Which of 11 crystals with the half-Heusler structure has a minimum direct gap of 0.693 eV, within 0.050 eV? We calculate the minimum direct gap one candidate at a time with LAK in VASP 6.6.1.

Below is the mean nearest-neighbour distance of each candidate, as found in earlier calculations.

```
candidate	mean nearest-neighbour distance (Å)
TaRuSb	2.695
NaZnAs	2.734
TiNiSi	2.424
TaRuAs	2.596
TaRuBi	2.751
SrHF	2.527
LiZnAs	2.592
ZrAlAu	2.749
HfNiSn	2.668
HfNiGe	2.546
HfNiSi	2.512
```

Earlier results for crystals with the half-Heusler structure show that those with a larger mean nearest-neighbour distance mostly have a smaller minimum direct gap, which helps choose where to look next. To start, we calculate HfNiSi and get 1.673 eV. Being too high, this points towards a larger mean nearest-neighbour distance. The candidate TaRuAs, with a mean nearest-neighbour distance of 2.596 Å, gives 1.293 eV. From a straight line through the last two results, the target lies at a mean nearest-neighbour distance of about 2.729 Å. The best match left is NaZnAs, with 2.734 Å, and it gives 0.666 eV. That fits the target of 0.693 eV, so this crystal is the answer.